Screening crystals that contain zinc by band gap

We screen 15 crystals that contain zinc for a band gap of 2.2 eV, with a tolerance of 0.1 eV. Each calculation uses HSE06 in the unnamed plane-wave code and treats a single candidate. The geometries come from an earlier relaxation with PBE.

For guidance, the known mean atomic mass of each candidate appears below.

```
candidate	structure	mean atomic mass (u)
TiZnNiO4	Imma	33.7
ZnCuO2	P-6m2	40.2
Mg2Zn4Se5S	P3m1	61.4
Zn2Pb2Te3Se	R3m	125.9
ZnCdTeSe	Pmm2	96.1
SrVZnO4	I4mm	38.3
ZnTe	rock salt	96.5
ZnCdCu2F8	I422	38.1
Zn2Al2CdO6	R3m	35.7
Zn2CdHgSe4	Pmm2	95.0
Zn3P2	P4_2/nmc	51.6
Zn3Hg3Te2Se3S	P31m	110.2
ZnAlInO4	R3m	38.7
Zn3Hg3TeSe3S2	P31m	102.2
Mg2ZnCdO4	Amm2	36.3
```

Earlier results for crystals that contain zinc show that a higher mean atomic mass mostly goes with a smaller band gap. This trend guides the choice of candidates.

TiZnNiO4 is calculated first. The result is 2.6 eV.

This exceeds the target. The next candidate has a higher mean atomic mass. We choose ZnCuO2, with 40.2 u, which yields 0.0 eV.

By a linear estimate, the target corresponds to a mean atomic mass of about 34.7 u. Zn2Al2CdO6, at 35.7 u, is the nearest remaining choice. It yields 2.2 eV.

This crystal is therefore the one sought, and the search ends.